# The longitudinal speed of sound across crystals that contain ruthenium and the search for a desired value

There are 16 crystals that contain ruthenium to choose from, and the aim is a longitudinal speed of sound of 6.96 km/s, within 0.08 km/s. Each candidate's longitudinal speed of sound is computed separately at the PET-OMat-S level in UPET 0.3.1. The table below lists the mean nearest-neighbour distance of each candidate, taken from calculations carried out previously.

```
candidate           mean nearest-neighbour distance (Å)
NiIrRu (P3m1)                                     2.604
CoNiIrRuSi8 (P2/m)                                2.357
MnRu3 (P4/mmm)                                    2.620
ZnRu2Sn (P4/mmm)                                  2.694
NiPtRu2 (Cmmm)                                    2.643
VRuN2 (P4/mmm)                                    2.086
PtIrRuMo3 (Amm2)                                  2.736
Co2NiRhRu (Cm)                                    2.521
Co3RuSi8 (C2/m)                                   2.339
Sc2TaNbRu4Si4 (Pm)                                2.533
Pt3Ru (Cu3Au type)                                2.778
RuWN (P4/nmm)                                     2.302
Al5Cu5Ru2 (R3)                                    2.533
Zr2RuC (P6_3/mmc)                                 2.437
Co3RuSi8 (Pm-3m)                                  2.351
PdRu (P4/mmm)                                     2.709
```

In earlier results for crystals that contain ruthenium, the mean nearest-neighbour distances and longitudinal speeds of sound have mostly moved in opposite directions, a larger mean nearest-neighbour distance usually meaning a lower longitudinal speed of sound. The selection follows this pattern.

For PtIrRuMo3, the first crystal calculated, the longitudinal speed of sound is 5.32 km/s.

As the result falls short of the target, the next candidate should have a smaller mean nearest-neighbour distance. RuWN, with 2.302 Å, yields 6.00 km/s.

The next candidate, VRuN2, has a smaller mean nearest-neighbour distance, namely 2.086 Å, since the last result was too low. Its value is 7.00 km/s.

The target of 6.96 km/s is matched to within the tolerance, and the search among the crystals stops here.